At which biaxial strain in the (001) plane does the strain normal to the plane of GaCuSe2 (I-42d) come to 1.1 %, within 0.2 %? This is determined here by calculations with LDA, carried out in CP2K. Only the settings -1.6, -0.8, +0.8 and +1.6 % were available for the runs.

We start at +0.8 %, where the calculation yields -1.0 %.

At this point the result is too low. It is known that a crystal that is stretched in a plane usually gets thinner across it. This points the search toward -1.6 %, where the value is 1.9 %.

From the last two runs, a linear estimate puts the target at about -0.94 %. The closest setting available is -0.8 %, and there the result is 1.0 %.

The result lies within the tolerance, and the search is complete after three runs.